Which of 11 films that contain nitrogen has a density of states near the Fermi level of 0.24 states/eV per atom, within 0.02 states/eV per atom? The density of states near the Fermi level is calculated with PBE in CP2K 2026.2, one candidate at a time. For each candidate, the mean nearest-neighbour distance from previous calculations is given in the table below.

```
candidate      crystal structure                   film  mean nearest-neighbour distance (Å)
InN(110)               rock salt                 11.5 Å                                 2.31
ZrN(110)               rock salt                  8.1 Å                                 2.20
TaN(10-10)                 P-62m                 16.6 Å                                 2.08
NbN(10-10)             NiAs type                 12.8 Å                                 2.19
NbVN2(11-20)                P3m1                  9.3 Å                                 1.90
Ta2WN3(11-20)                  –  9 Å, W at the surface                                 2.14
TiN(110)               rock salt                  4.5 Å                                 2.06
TiMoN2(11-20)              P-6m2                  4.3 Å                                 1.98
HfTiN2(110)               P4/mmm                  8.7 Å                                 2.10
HfN(10-10)             NiAs type                  8.2 Å                                 2.21
Zr3CN2(001)               I4/mmm                 20.8 Å                                 2.28
```

Among films that contain nitrogen, those with a larger mean nearest-neighbour distance have mostly had a lower density of states near the Fermi level in earlier results, and the search uses this as a guide. The search starts with Ta2WN3(11-20), which gives 0.48 states/eV per atom. The value lies above the target, so InN(110), whose mean nearest-neighbour distance is larger at 2.31 Å, is calculated next. It gives 0.20 states/eV per atom. From a straight line through the last two results, the target corresponds to a mean nearest-neighbour distance of about 2.29 Å. The nearest candidate left is Zr3CN2(001), with 2.28 Å. It gives 0.26 states/eV per atom. This matches the target within the tolerance, so this crystal is the one sought.